## Determination of the strain along [100] under uniaxial stress at which AlGa3In2As6 (Cm) attains a prescribed density

For AlGa3In2As6 (Cm), the strain along [100] under uniaxial stress is sought at which the density equals 4.97 g/cm³ within a tolerance of 0.01 g/cm³. The calculations are done with PET-OMat-S in UPET 0.3.1. A run may be performed at each of the settings -2, -1, 0, +1 and +2 %, but at no other setting.

The initial calculation at 0 % yields 4.94 g/cm³.

The result so far is too low, and since stretching a crystal usually lowers its density, the setting -2 % is the appropriate next step. It gives 5.00 g/cm³.

A linear estimate from the last two results places the target at about -1.0 %. The closest setting available, -1 %, gives 4.97 g/cm³.

This is within the tolerance, and the search ends here.